At which biaxial strain in the (0001) plane does the density of ZrTiMo4N6 (P-3m1) reach 8.34 g/cm³, within 0.01 g/cm³? Calculations with PBEsol in VASP answer this. No settings other than 0, +0.75, +1.5 and +2.25 % are available for runs.

A first run at +1.5 % yields 8.16 g/cm³. The value so far is too low. Since stretching a crystal usually lowers its density, the next run uses +0.75 %, which gives 8.25 g/cm³. A linear estimate through the last two results gives about 0.00 %. Nearest available is 0 %: 8.34 g/cm³. This meets the target within the tolerance. The search ends after three runs.

For reference, the complete sequence of runs is tabulated below.

| strain (%) | density (g/cm³) |
|---|---|
| 1.5 | 8.16 |
| 0.75 | 8.25 |
| 0 | 8.34 |